# Selecting from crystals of space group R3m by band gap

We searched 13 crystals of space group R3m for one with a band gap of 2.03 eV, within 0.20 eV. Each candidate was calculated in turn with HSE06 in VASP. The crystal structures had been relaxed beforehand with r2SCAN.

The mean atomic mass of each candidate is known and given in the table.

```
candidate    mean atomic mass (u)
GaN                          41.9
Al7Sb2P5                     41.9
InAlN2                       42.5
AlGa6As5P2                   63.0
MgZn3SiSnO8                  35.4
HfTiCN                       63.1
MgHgTe2                     120.0
Al5SbAs3P                    51.2
Al4Sb3As                     68.5
InN                          64.4
AlN                          20.5
BSbAsP                       59.6
MgAlInO4                     32.9
```

We guided the choice by a trend seen in earlier results for crystals of space group R3m. Those with a higher mean atomic mass mostly show a smaller band gap.

The first candidate is MgAlInO4. Its band gap is 4.31 eV. To lower the result, we chose Al4Sb3As, whose mean atomic mass is higher (68.5 u). This gives 1.14 eV. A linear estimate places the target near a mean atomic mass of 58.5 u. The closest remaining candidate is BSbAsP, with 59.6 u, which gives 0.00 eV. The result for BSbAsP moved away from the target, against the rule of thumb. The mean atomic mass is not all that counts. To raise the result, we chose GaN, whose mean atomic mass is lower (41.9 u). This gives 3.12 eV. A straight line through the last two results points to a mean atomic mass near 48.1 u. The nearest candidate left is Al5SbAs3P (51.2 u), and it gives 1.12 eV. The linear estimate for the mean atomic mass is 47.0 u. Among those left, InAlN2 is closest, at 42.5 u. Its value is 1.94 eV. Its value matches 2.03 eV within the tolerance, so this crystal is the one we looked for.